In this section I try to find which of 12 crystals that contain aluminium has an effective electron mass of 0.526 mₑ to within 0.010 mₑ, calculating the effective electron mass of one candidate after another with revTPSS in VASP.

Earlier calculations provide the band gap of all the candidates, and these values are collected in the following table.

| candidate | structure | band gap (eV) |
|---|---|---|
| LaScAl2O6 | Imm2 | 3.73 |
| Al5InN6 | Cm | 2.47 |
| AlInP2 | P-4m2 | 1.58 |
| LaYAl2O6 | I-42m | 3.61 |
| ScAlN2 | P-4m2 | 2.02 |
| Al4SbAs2P | R3m | 0.42 |
| Al2GaBN4 | I-42m | 3.00 |
| Al3InO6 | R3 | 3.58 |
| BaAl2SnO6 | I-42m | 0.75 |
| Al3Sb2As | P3m1 | 0.62 |
| BaHfAl2O6 | P4/mmm | 2.07 |
| Al5As4P | R3m | 1.40 |

Among crystals that contain aluminium, previous results suggest that when the band gap is larger, the effective electron mass is mostly larger too, so this relation was used to select candidates. The first calculation was done for Al4SbAs2P, and the result is 0.321 mₑ. The result is too low, which points to a larger band gap. The next candidate is therefore Al5As4P, with a band gap of 1.40 eV, and it gives 0.311 mₑ. Against the rule of thumb, Al5As4P moved the result further from the target, which shows that the band gap alone does not decide the outcome, and the search goes on. Since the result is too low, I chose a crystal with a larger band gap next, namely BaHfAl2O6 (2.07 eV), and it gives 0.521 mₑ. Since this result lies within the tolerance, this crystal is the one being looked for, and the search was complete after three runs.